Target: a formation energy of -0.40 eV/atom, within 0.02 eV/atom. The candidates are 9 crystals of three elements. Their formation energy is calculated one by one with LDA in SIESTA 5.4.2.

Each candidate's mean atomic mass is given in the following table.

| candidate | mean atomic mass (u) |
|---|---|
| Li2Ag4S3 (P-3m1) | 60 |
| ZrTiSi2 (Cmmm) | 49 |
| TiSnCl6 (Fm-3m) | 47 |
| Li2CdGe (Heusler) | 50 |
| BaPt2B2 (I4/mmm) | 110 |
| Ni6MoSn (P2_1/m) | 71 |
| AuIrSe2 (R-3m) | 137 |
| TaWSi2 (P-6m2) | 105 |
| TaSn2Te6 (P-3m1) | 132 |

The candidates are crystals of three elements. For such crystals of three elements, earlier results link a higher mean atomic mass with a higher formation energy in most cases. The choice relies on this link. The opening candidate is TiSnCl6, with a result of -1.51 eV/atom. The result is below the target. So a crystal with a higher mean atomic mass comes next: AuIrSe2, at 137 u. It yields 0.07 eV/atom. The last two results define a straight line. It reaches the target at a mean atomic mass of roughly 110 u. BaPt2B2, at 110 u, is the nearest remaining crystal. It yields -0.40 eV/atom. That is the crystal looked for. No further candidates are needed.